Adjusting biaxial strain in the (001) plane to set the mean nearest-neighbour distance of HfNbO4 (Pmmn)

Target: mean nearest-neighbour distance of HfNbO4 (Pmmn) equal to 2.054 Å, tolerance 0.001 Å. Variable: biaxial strain in the (001) plane. Method: PET-OMAD-S. Program: UPET 0.3.1. Runs are available only at the following settings: 0, +0.5, +1 and +1.5 %.

At +1 %, the calculated value is 2.058 Å. The current result is too high. It is known that stretching a crystal usually moves its atoms apart. Accordingly, +0.5 % is chosen next. Result: 2.054 Å. This is within the tolerance, and the search ends.